Which biaxial strain in the (11-20) plane gives GeSn (R-3m) a mean nearest-neighbour distance of 2.6362 Å? We accept any result within 0.0040 Å. To find out, we run PET-OMat-S calculations in UPET. Keep in mind that only a few settings are available. They are -4.5, -3, -1.5 and 0 %.

The first run is at 0 %. It gives 2.6660 Å.

The current value is too high. Here the physics helps, since stretching a crystal usually moves its atoms apart. The next setting is therefore -1.5 %. It gives 2.6362 Å. This result is within the tolerance. No more runs are needed.